**Tuning the minimum direct gap of SiO2 (P3_121) by pressure**

The question here is at which pressure the minimum direct gap of SiO2 (P3_121) comes within 0.02 eV of 6.46 eV. I answered it with PBE calculations in Quantum ESPRESSO 7.5. The answer has to come from runs at 0, 3, 6 and 12 GPa, as I cannot run at any other setting.

My first run was at 6 GPa, and the result is 6.29 eV. This is below the target. To learn which way to go, I made a second run at 3 GPa and obtained 6.18 eV. Taking the last two runs and joining them by a straight line gives about 10.6 GPa for the target. Running 12 GPa, the closest available, gives 6.47 eV. That result lies close enough to the target of 6.46 eV, and the search stops after three runs.